## A crystal with a chosen band gap, picked from films with (100) faces

This entry searches 9 films with (100) faces for one with a band gap of 3.068 eV, within 0.100 eV. Candidates are calculated one by one with PBEsol in Quantum ESPRESSO.

The mean nearest-neighbour distance of each candidate is known from earlier calculations. The table lists them.

| candidate | crystal structure | film | mean nearest-neighbour distance (Å) |
|---|---|---|---|
| TiAu4(100) | I4/m | 6.5 Å | 2.75 |
| Pb5TeSe2S2(100) | I4mm | 6.5 Å | 2.74 |
| Sr2TiSnO6(100) | I4/m | 8.4 Å | 2.04 |
| YCrO3(100) | Pnma | 8.3 Å | 1.98 |
| Na3VO4(100) | I-42m | 7.5 Å | 1.89 |
| Hf5TiC6(100) | C2/m | 9.7 Å | 2.19 |
| HfTiO4(100) | P-42_1m | 9.4 Å | 1.89 |
| MnCoSi(100) | Pnma | 5.6 Å | 2.27 |
| V2Al5(100) | P4/mbm | 13.4 Å | 2.63 |

For films with (100) faces, earlier results indicate that the band gap is mostly smaller where the mean nearest-neighbour distance is larger. The search uses this to decide which candidate to try.

1. The first candidate is TiAu4(100). Its band gap is 0.000 eV.
2. The result is below the target. HfTiO4(100) has a smaller mean nearest-neighbour distance (1.89 Å) and is tried next. It gives 3.022 eV.

This crystal meets the target. Done.